I wanted to find, among 13 crystals of two elements, one with a longitudinal speed of sound of 3.5 km/s give or take 0.3 km/s. Each candidate was calculated in turn with rVV10 in the unnamed plane-wave code. The table below lists the volume per atom of every candidate, as known from earlier calculations.

```
candidate,structure,volume per atom (Å³)
ZrN,rock salt,12.4
MnAu,CsCl type,16.8
GeSe,NiAs type,24.2
PdS2,Pbca,19.8
MoTe2,Pa-3,26.7
BN,wurtzite,6.0
V2O5,P-1,13.2
SnO,Pnma,19.8
GeSe,rock salt,23.6
WTe2,Pa-3,25.9
TiN,rock salt,9.8
ZrTe2,Pa-3,31.3
MgAu,CsCl type,18.3
```

In earlier results for crystals of two elements, the ones with a larger volume per atom mostly had a lower longitudinal speed of sound, which is what I used here.

1. I began with V2O5. Its longitudinal speed of sound comes out at 5.6 km/s.
2. This is too high, so a crystal with a larger volume per atom is next: MnAu, with 16.8 Å³. It gives 3.5 km/s.

This is the one, and the search ends here.